# Finding the uniaxial strain along x that gives ZnGeP2 (chalcopyrite) the desired shortest interatomic distance

This section follows a search for the uniaxial strain along x that brings the shortest interatomic distance of ZnGeP2 (chalcopyrite) to 2.348 Å, with a tolerance of 0.001 Å, based on PBE runs in the unnamed code. Runs are available at -3, -2.25, -1.5 and 0 % and at no other settings, which means the setting in question can only be one of these.

The initial run is made at 0 % and gives 2.360 Å. It is known that stretching a crystal usually moves its atoms apart. With the current value too high, this pointed the search toward -1.5 %, and the run there gave 2.348 Å. This satisfies the tolerance, and the search is complete.